Among 10 crystals that contain boron, one with a bulk modulus of 209 GPa within 7 GPa is sought. Candidates are calculated one after another using PBEsol in VASP.

The volume per atom of every candidate is known from earlier calculations and is given in the following table.

<table>
<tr><th>candidate</th><th>volume per atom (Å³)</th></tr>
<tr><td>TaNb3B4 (Pm-3m)</td><td>11.943</td></tr>
<tr><td>InBSbP (R3m)</td><td>21.542</td></tr>
<tr><td>LuRh3B (Pm-3m)</td><td>14.015</td></tr>
<tr><td>InB3P4 (I-42m)</td><td>14.310</td></tr>
<tr><td>Ga2InB2As5 (I-4m2)</td><td>19.679</td></tr>
<tr><td>InB3P4 (P-43m)</td><td>14.610</td></tr>
<tr><td>ZrHf2B6 (R-3m)</td><td>9.851</td></tr>
<tr><td>Sc2ZrB6 (R-3m)</td><td>9.936</td></tr>
<tr><td>Ga2InB2N5 (I-4m2)</td><td>9.557</td></tr>
<tr><td>MoB (WC type)</td><td>11.158</td></tr>
</table>

For crystals that contain boron, previous results show a lower bulk modulus in most cases where the volume per atom is larger. This relation directs the search.

The initial calculation, for Sc2ZrB6, yields 217 GPa.

This is too high, so a crystal with a larger volume per atom is taken next: MoB, whose volume per atom is 11.158 Å³. It gives 275 GPa.

Contrary to the guide, the result for MoB lies further from the target. The volume per atom alone does not decide the outcome, so the search proceeds. As the result exceeds the target, the next candidate has a larger volume per atom. This is InB3P4 (P-43m), at 14.610 Å³, which gives 125 GPa.

The last two results, taken on a straight line, point to a volume per atom of about 12.677 Å³. The closest remaining crystal, TaNb3B4 with 11.943 Å³, gives 255 GPa.

Following a straight line through the two most recent results leads to a volume per atom near 12.887 Å³. The next candidate is therefore LuRh3B, at 14.015 Å³, giving 211 GPa.

With its result inside the tolerance, this crystal is the one sought, and no further candidates are examined.